We wanted to find the strain along [0001] under uniaxial stress at which Al3GaIn2N6 (P31m) had a transverse strain of −0.233 %, give or take 0.050 %. For that we ran MACE-MPA-0+D3(BJ) in MACE 0.3.16. Only the settings -2.4, -1.2, +1.2 and +2.4 % are admissible for the calculations.

The first run, at −1.2 %, gave 0.272 %. At this point the value was too high. We knew that a crystal that is stretched in one direction usually shrinks across it, so we moved to +2.4 %, which gave −0.481 %. Going by a straight line through the two latest results, the target sat at roughly +1.2 %. The closest setting on offer was +1.2 %, which came out at −0.250 %. That fell inside the tolerance, and we were done after three runs.